# Setting the volume per atom of GaAs (zinc blende) by varying the biaxial strain in the (001) plane

The biaxial strain in the (001) plane at which the volume per atom of GaAs (zinc blende) reaches 23.831 Å³, within 0.050 Å³, is sought by calculations with GFN1-xTB in tblite 0.8.0. No settings other than -2, -1, 0, +1 and +2 % were considered in the runs.

At 0 %, the first run yields 24.087 Å³. It is known that stretching a crystal usually gives it more volume. As the current value is too high, -1 % is run next and gives 23.845 Å³. The target of 23.831 Å³ is met within the tolerance, and the search is stopped.